### Finding the right biaxial strain in the (100) plane for a chosen strain normal to the plane in InCuTe2 (C2/m)

We look for the biaxial strain in the (100) plane that gives InCuTe2 (C2/m) a strain normal to the plane of 3.6 %, within 0.2 %. Each run is a MACE-MPA-0 calculation in MACE. Runs were possible at a fixed set of settings only. These were -1, -0.5, +0.5 and +1 %.

A first calculation at +1 % gives -1.0 %. The search tries -0.5 % next and gets 0.7 %. The reason for this choice is simple. The value was too low, and a crystal that is stretched in a plane usually gets thinner across it. The change helped but fell short. A run further along, at -1 %, gives 3.7 %. This is close enough to the target of 3.6 %. The search stops after three runs.